Among 15 crystals of space group Cm that contain nitrogen, one is sought whose density equals 2.965 g/cm³ to within 0.200 g/cm³. Calculations with PBEsol in VASP are made for a single candidate at a time.

The mean atomic mass is already known for every candidate and is listed below.

<table>
<tr><th>candidate</th><th>mean atomic mass (u)</th></tr>
<tr><td>TiSiGeN4</td><td>29</td></tr>
<tr><td>Al3BN4</td><td>18</td></tr>
<tr><td>Al4PN3</td><td>23</td></tr>
<tr><td>ZrSiGeN4</td><td>35</td></tr>
<tr><td>Ti2TaN3</td><td>53</td></tr>
<tr><td>B8P3N5</td><td>16</td></tr>
<tr><td>ScGa4InN6</td><td>44</td></tr>
<tr><td>Ga3BAs3N</td><td>57</td></tr>
<tr><td>BaSr3Si4N8</td><td>39</td></tr>
<tr><td>Ga2PN</td><td>46</td></tr>
<tr><td>MgGe2SnN4</td><td>43</td></tr>
<tr><td>VW3N5</td><td>75</td></tr>
<tr><td>HfSiGeN4</td><td>48</td></tr>
<tr><td>Y3AlGaN5</td><td>43</td></tr>
<tr><td>YSc2In2N5</td><td>48</td></tr>
</table>

Earlier results for crystals of space group Cm that contain nitrogen show that those with a higher mean atomic mass mostly have a higher density, and this guides the choice of candidates.

ScGa4InN6 is taken first, and its density is 5.813 g/cm³.

The result lies above the target. The next choice, Al4PN3, has a lower mean atomic mass of 23 u and gives 2.980 g/cm³.

That matches the target of 2.965 g/cm³ to within tolerance, so this crystal is the one sought, found after two runs.